**Target effective hole mass: a search over crystals that contain bismuth**

The aim is to find, among 9 crystals that contain bismuth, one with an effective hole mass of 0.50 mₑ (tolerance 0.03 mₑ). Each candidate is calculated in turn with rev-vdW-DF2 in VASP. Earlier calculations give the band gap of each candidate:

| candidate | band gap (eV) |
|---|---|
| BiSbTe2S (Cm) | 0.5 |
| GaGe2BiS5 (P3m1) | 0.4 |
| BiSCl (Pnma) | 1.8 |
| Cd3Bi2S2Cl8 (C2/m) | 2.6 |
| GeBiSbTe4 (P2_1/m) | 0.4 |
| GeBiSbTe4 (C2/m) | 0.3 |
| NaBiHN (R3m) | 1.4 |
| BiSbTeSeS (Cm) | 0.4 |
| ScSnBiTe4 (R3m) | 0.5 |

For crystals that contain bismuth, earlier results mostly pair a larger band gap with a larger effective hole mass, and this guides the search.

1. We start with Cd3Bi2S2Cl8, which gives 1.73 mₑ.
2. Above the target, hence BiSbTe2S next, whose band gap of 0.5 eV is smaller. Result: 0.28 mₑ.
3. Since the value is too low, we pick NaBiHN with its larger band gap (1.4 eV) and obtain 0.52 mₑ.

The target, 0.50 mₑ, is met within tolerance, so the search ends with this crystal after three runs.